Selecting one of the crystals of space group P3m1 that contain sulfur by its volume per atom

Which of 12 crystals of space group P3m1 that contain sulfur has a volume per atom of 24.279 Å³, within 0.300 Å³? The volume per atom is calculated for one candidate at a time with PBEsol in GPAW.

Below, each candidate is listed with its mean atomic mass, which is known beforehand.

```
candidate   mean atomic mass (u)
Na3LiS4                       26
MgPbS2                        74
ZnCdHgS3                      79
MnCdS2                        58
MgZn3S4                       44
Mg5HgSe2S4                    51
Mg3Cd5SeS7                    59
Cd4Te2SeS                    102
Zn8TeS7                       55
VMnCS                         37
Cd2Sn2TeS3                    86
Cd2HgSeS2                     95
```

For crystals of space group P3m1 that contain sulfur, earlier results suggest that the volume per atom is mostly larger where the mean atomic mass is higher. The choice of candidates follows this trend. Starting with MgZn3S4, the volume per atom comes out at 20.026 Å³. Since the value is too low, the search turns to a higher mean atomic mass, choosing Mg3Cd5SeS7 (59 u). It gives 24.222 Å³. That matches the target of 24.279 Å³, and the search stops with this crystal.